Target: a mean nearest-neighbour distance of 3.06 Å (tolerance 0.01 Å) for Sr3CaSe4 (Cmmm), to be reached by adjusting the biaxial strain in the (001) plane. Method PBE, code GPAW 26.7.0. No settings other than -2.4, -1.6, -0.8 and 0 % can be run.

The first run, at 0 %, gives 3.08 Å.

Stretching a crystal usually moves its atoms apart. With the value too high, −0.8 % is the next setting, and it yields 3.06 Å.

This matches the target within tolerance. Two runs in total.